To find the biaxial strain in the (001) plane that gives TiSi (rock salt) a density of 3.909 g/cm³ within 0.005 g/cm³, I ran PBE calculations in GPAW. We can only run the calculations at -1.5, -1, -0.5 and 0 %.

The first setting is 0 %. The result is 3.812 g/cm³. The value so far is too low. Since stretching a crystal usually lowers its density, the next run was -1 %, which gave 3.876 g/cm³. A linear estimate through the last two runs gives about -1.52 %. -1.5 % is the nearest setting there, with 3.909 g/cm³. This lies within the tolerance of the target, which ends the search.